The thickness of a film with (110) faces at which the band gap of YSc4N5 (I4/m) equals 0.69 eV, to within 0.04 eV, is found by calculations in VASP with LAK. The geometries come from an earlier relaxation with PBEsol. The set of settings for which results can be obtained is limited to 5.1, 10.2, 15.3 and 20.4 Å.

The first run, at 15.3 Å, gives 0.81 eV. Since the value exceeds the target and one run gives no direction, the next run is at 10.2 Å. The result is 1.05 eV. Since the last step increased the distance to the target, 20.4 Å is tried next. The result is 0.70 eV. The tolerance is met, so no further run is needed.

For reference, the runs are tabulated here in the order in which they were carried out.

```
thickness (Å)  band gap (eV)
15.3                    0.81
10.2                    1.05
20.4                    0.70
```